## Finding a target density among crystals of space group P6/mmm that contain nitrogen

We search 8 crystals of space group P6/mmm that contain nitrogen for a density of 3.62 g/cm³ within 0.06 g/cm³, running MACE-MPA-0 in MACE 0.3.16 for one candidate after another.

The mean atomic mass of each candidate is already known:

| candidate | mean atomic mass (u) |
|---|---|
| Li3N | 9 |
| Cs2Mg3SeN2 | 56 |
| Zn3Tl2TeN2 | 95 |
| Cs2Zn3SeN2 | 71 |
| Cs2Zn3SN2 | 65 |
| Cs2Zn3N2O | 63 |
| Cs2Zn3TeN2 | 77 |
| Cs2Cd3SeN2 | 89 |

For crystals of space group P6/mmm that contain nitrogen, earlier results link a higher mean atomic mass to a higher density in most cases. This trend guides which candidate is tried next.

For Cs2Cd3SeN2, the first candidate, the calculated density is 4.09 g/cm³.

That is too high, so a crystal with a lower mean atomic mass comes next: Cs2Zn3TeN2, with a mean atomic mass of 77 u. It gives 4.25 g/cm³.

Cs2Zn3TeN2 goes against the rule of thumb: its result is further from the target, so other factors besides the mean atomic mass matter. Since the value is too high, we choose Cs2Zn3SN2, whose mean atomic mass is lower at 65 u. The result is 3.65 g/cm³.

This crystal meets the target of 3.62 g/cm³ within tolerance, so the search stops.